# Adjustment of the c-axis Drude plasma energy of Al2Cu (I4/mcm) by strain along [001] under uniaxial stress

This entry records the search for the strain along [001] under uniaxial stress at which the c-axis Drude plasma energy of Al2Cu (I4/mcm) reaches 9.218 eV, within 0.010 eV. Each run is a PBEsol calculation performed in the unnamed plane-wave code. Calculations are available only at the following settings: -1.2, 0, +1.2 and +2.4 %.

At 0 %, the initial calculation yields 9.098 eV. Being too low, this value calls for a second run, since the direction cannot be inferred from one point. At -1.2 % the result is 9.010 eV. A linear estimate based on the last two results places the target near +1.6 %. The closest setting that can be used is +1.2 %, and it yields 9.221 eV. This is close enough to the target of 9.218 eV to satisfy the tolerance. The search therefore ends, having required three runs.

A complete list of the runs, arranged in the order in which they were made, is given in the table below.

```
strain (%),c-axis Drude plasma energy (eV)
0,9.098
-1.2,9.010
1.2,9.221
```